**Search over isotropic strain for a target pressure of PbSe (rock salt)**

For PbSe (rock salt), I searched for the isotropic strain that brings the pressure to −1.05 GPa ± 0.20 GPa. All runs used PBE in the unnamed code. In this setup, runs are possible only at -4.54, -3.35, -3.29, -1.37, +0.29, +0.69 and +2 %.

I started at −3.35 % and obtained 5.95 GPa.

So far the result is too high. It is known that compressing the lattice raises the pressure. On that basis I continued with −3.29 %, which gave 5.81 GPa.

A straight line through the last two runs reaches the target at about −0.350 %. The nearest available setting is +0.29 %, which gave −0.40 GPa.

From a straight line through the last two runs I expected the target near +0.665 %. The run at +0.69 %, the nearest setting, gave −0.93 GPa.

The result lies within the tolerance of the target, so no further runs are needed.